## A crystal with a chosen band gap among crystals of four elements

Among 11 crystals of four elements, we search for a band gap of 4.33 eV, with a tolerance of 0.20 eV. The band gap is calculated for one candidate after another, with PBE in SIESTA. The structures used here come from an earlier relaxation with r2SCAN.

For each candidate, the mean atomic mass is known in advance. The values are listed here.

| candidate | mean atomic mass (u) |
|---|---|
| Sr3Hf2SnO9 (P4/mmm) | 59 |
| MgZnSi2O6 (C2/c) | 24 |
| Ta3Nb3C5N (Pm) | 75 |
| WMoSiC (Pmm2) | 80 |
| TiNbAlC (P-3m1) | 45 |
| BaSrTi2O6 (P4/mmm) | 42 |
| YScAl2N4 (P4mm) | 30 |
| SiGeSn4P8 (Pm) | 59 |
| Li8Se3SO16 (P1) | 21 |
| ZrTi2WN2 (Amm2) | 66 |
| ZrTi2Pb3O9 (Pmm2) | 64 |

Among crystals of four elements, a higher mean atomic mass mostly goes with a smaller band gap. This is known from earlier results. It guided my choice.

We start with ZrTi2WN2. The result is 0.00 eV. The value is too low, so the next crystal needs a lower mean atomic mass. We try Li8Se3SO16 (21 u) and get 4.33 eV. The value is close enough to 4.33 eV. This crystal is the answer.